We determine the shear strain between [110] and [001] at which Ga2Pt (antifluorite) attains a Fermi velocity of 10.083 ×10⁵ m/s to within 0.007 ×10⁵ m/s, using PBE+SOC in FLEUR. These calculations start from structures relaxed with PBEsol. Only the settings 0, +1.12, +2.25 and +3.38 % are admissible for the calculations.

A first calculation at +3.38 % returns 9.984 ×10⁵ m/s. The opening run at the edge of the range produced a value that is too low. With one side excluded, the search continues at +2.25 %, which yields 10.033 ×10⁵ m/s. From a straight line through the last two runs, the target lies near +1.1 %. Running at the nearest setting, +1.12 %, yields 10.083 ×10⁵ m/s. No further adjustment is required, as this result meets the tolerance.